The question is which of 10 crystals of space group Amm2 that contain silicon has a density of 10.40 g/cm³, to within 0.20 g/cm³. To answer it, we calculate the density candidate by candidate, using PET-OMAD-S in UPET.

Before we start, the table shows the known mean atomic mass of every candidate.

| candidate | mean atomic mass (u) |
|---|---|
| Hf2Ru3MoSi3 | 93.4 |
| Au4SiPbP4 | 114.7 |
| TiVSi4 | 35.2 |
| Zr2HfTiSi8 | 52.8 |
| TiTaSi4 | 56.9 |
| ZrMoSi2Ge2 | 64.8 |
| La2AlSi | 83.2 |
| TiNbSi4 | 42.2 |
| Ti2TaNbSi8 | 49.5 |
| Y2Re4SiGeC2 | 104.7 |

Here is a helpful pattern from earlier results: among crystals of space group Amm2 that contain silicon, the mean atomic mass and the density mostly rise together. So we let the mean atomic mass guide our choice. For TiTaSi4, the first one we try, the density is 6.64 g/cm³. That is too low, so next we try a crystal with a higher mean atomic mass: Hf2Ru3MoSi3, whose mean atomic mass is 93.4 u. It gives 10.51 g/cm³. This is the one we were after, with the target of 10.40 g/cm³ met, and the search ends after two runs.